**Finding the share of Sb replaced by As that gives AlGa2InSb4 (Pm) its target lattice parameter c**

The question for AlGa2InSb4 (Pm) is at which share of Sb replaced by As its lattice parameter c reaches 7.44 Å, within 0.03 Å. We answer it with revPBE+D3(BJ) calculations in the unnamed code. The choice is restricted to the settings we can actually run, which are 0, 25, 50, 75 and 100 %.

We start at 75 % and get 7.15 Å. This falls short of the target, but from one run the direction is unclear. A run at 25 % gives 7.45 Å. The search ends here, since this is within the tolerance. Total: two runs. Exactly 7.44 Å would fall at about 26.7 %, going by interpolation between the runs.